This section searches 16 crystals that contain tellurium for one whose effective electron mass is 0.429 mₑ, within 0.040 mₑ. Each candidate is calculated in turn with HSE06+D3 in VASP 6.6.1. For each candidate, the band gap is already known from earlier calculations and is given below.

| candidate | band gap (eV) |
|---|---|
| Te2C (Pnma) | 1.59 |
| Sb6Te3Se4S2 (P-1) | 1.17 |
| YSiTe3 (P-31m) | 1.52 |
| Bi6Te3Se4S2 (P-1) | 1.54 |
| PTeH2C8F3 (P-1) | 1.71 |
| InBiTe3 (R3m) | 0.55 |
| Bi3Sb3Te3Se4S2 (P1) | 1.18 |
| La2Te2S (R-3m) | 1.70 |
| Bi2Te3 (R3m) | 0.71 |
| TeH2C10O2F4 (P-1) | 3.66 |
| InSiTe3 (P-31m) | 1.04 |
| In2TeSe (P-3m1) | 0.97 |
| InGeTe3 (R-3) | 1.22 |
| As2Te2S (R-3m) | 1.01 |
| Bi4Sb2Te3Se4S2 (P-1) | 1.28 |
| SiBiTe3 (R-3) | 1.34 |

Among crystals that contain tellurium, a larger band gap has mostly gone with a larger effective electron mass in earlier results, and the search uses this as a guide. Starting with InGeTe3, the calculation gives 0.114 mₑ. This is below the target, and SiBiTe3 is chosen next for its larger band gap of 1.34 eV. It yields 0.149 mₑ. The result lies below the target. The next candidate therefore has a larger band gap: YSiTe3, at 1.52 eV, which gives 0.422 mₑ. The target is reached with YSiTe3, at 0.422 mₑ. In total, three runs were made.